# Which of the single layers has the wanted ionisation energy

We look for an ionisation energy of 4.59 eV, within 0.09 eV, among 12 single layers. Each candidate gets its own r2SCAN calculation in GPAW 26.7.0. These calculations start from structures already relaxed with rev-vdW-DF2. For each candidate, the band gap is known from earlier calculations. The table shows these values.

```
candidate  band gap (eV)
LiAgReI6             1.0
WMoTe4               1.2
PbBr2                3.2
SnTe                 0.8
SnSb2Te4             0.8
BP                   1.1
WO2                  1.5
Ge2PBr               1.4
WMoTe2Se2            1.4
InI                  2.6
HfS2                 1.4
WS2                  2.0
```

We rely on a trend seen in single layers. There, the ionisation energy is mostly higher when the band gap is larger. The trend applies only to single layers. WMoTe2Se2 is calculated first and gives 5.05 eV. The result is above the target, so we pick a crystal with a smaller band gap. This is LiAgReI6, with 1.0 eV. It yields 5.95 eV. With LiAgReI6, the value went the wrong way. The band gap alone does not decide the outcome. We go on. Since the result is too high, the next choice is SnTe, with a smaller band gap of 0.8 eV. The calculation gives 4.60 eV. This is within the tolerance. The search is complete.